**Finding a target shear modulus among crystals of three elements**

Which of 14 crystals of three elements has a shear modulus of 141.3 GPa, within 3.0 GPa? The shear modulus is calculated with PET-OMat-S in UPET, one candidate at a time.

Earlier calculations give the mean nearest-neighbour distance for every candidate, as listed below.

| candidate | structure | mean nearest-neighbour distance (Å) |
|---|---|---|
| Ba3SrPb4 | Cm | 3.4130 |
| SiGe4Sn5 | Cm | 2.5823 |
| VNi4Mo | C2/m | 2.5183 |
| Ti3TaC2 | P6_3/mmc | 2.2604 |
| TeSeO2 | P4/mmm | 2.1809 |
| Al8Si3C3 | C2/m | 2.1100 |
| Zr2MoN3 | P-3m1 | 2.2379 |
| NiAuSb2 | P-3m1 | 2.6826 |
| Al2CoNi | Pmma | 2.4754 |
| Fe4CoNi5 | P4/mmm | 2.4904 |
| Al8As5P3 | Amm2 | 2.4232 |
| ScVB2 | P2_1/m | 2.0709 |
| NiRuSi2 | Pmc2_1 | 2.3551 |
| GaIn2Sb3 | I-4m2 | 2.7939 |

Within crystals of three elements, the shear modulus has mostly been lower where the mean nearest-neighbour distance is larger, according to earlier results. This rule, limited to crystals of three elements, steers the choice of candidates.

The search starts with Fe4CoNi5, which gives 85.7 GPa. Since the result lies below the target, we turn to a crystal with a smaller mean nearest-neighbour distance. This is ScVB2, at 2.0709 Å, and it gives 139.5 GPa. This is close enough to 141.3 GPa, so this crystal is the answer to the search.